For HfSiO4 (I4_1/amd), we look for the biaxial strain in the (110) plane at which the density comes to 6.769 g/cm³, within 0.010 g/cm³. Each run is a calculation with SevenNet-l3i5 in SevenNet 0.13.0. Calculations are available only at the following settings: -2, -1, 0, +1 and +2 %.

The search begins at -2 %, where the result is 6.931 g/cm³. The value so far is too high. Since stretching a crystal usually lowers its density, the next setting should lie on the side this indicates, so we try 0 %. It gives 6.819 g/cm³. Taking the last two runs and joining them with a straight line, we expect the target at roughly +0.9 %. The closest available setting, +1 %, gives 6.765 g/cm³. This is within the tolerance of the target, so the search ends here.